Adjusting biaxial strain in the (001) plane to bring Au2Pb (cubic Laves) to a target volume per atom

Target for Au2Pb (cubic Laves): a volume per atom of 21.23 Å³, within 0.02 Å³. I vary the biaxial strain in the (001) plane and calculate each setting with EAM in LAMMPS. My calculations are restricted to -2, -1, 0, +1 and +2 %, so the answer has to come from those runs.

Run 1, at 0 %, gives 21.09 Å³.

Stretching a crystal usually gives it more volume. With the current value too low, that points me to +1 %, and the run there gives 21.22 Å³. This is close enough to 21.23 Å³, and the search ends.